The aim was a band gap of 3.298 eV for La3YAl4O12 (Im-3m), to within 0.004 eV, by adjusting the pressure. The calculations used PBEsol in VASP. It should be said that the calculations are restricted to 0, 3, 6 and 12 GPa.

At 0 GPa, the calculation gives 3.256 eV.

With the first run at the end of the available range giving a value that is too low, all remaining settings lie on one side of it. Of these, 3 GPa is tried next and gives 3.278 eV.

Drawing a straight line through the two most recent points puts the target near 5.7 GPa, so the next run is at 6 GPa, the closest setting available, and it yields 3.299 eV.

This lies within the tolerance, so the search ends here.